I am searching for the biaxial strain in the (0001) plane that brings the band gap of MgGeN2 (P3m1) to 0.794 eV, within 0.020 eV. Each run is an r2SCAN calculation in VASP 6.6.1. Before these runs, the structures were relaxed with PBEsol. I can only run the calculations at -2, -1, 0, +1 and +2 %.

The first run, at 0 %, gives 0.585 eV. Too low. With a single point I cannot tell the direction, so I tried +2 % as well and got 0.359 eV. By a straight line through the last two results, the target lies at about −1.8 %. I ran the nearest setting, −2 %, and got 0.792 eV. That matches 0.794 eV within tolerance. Done.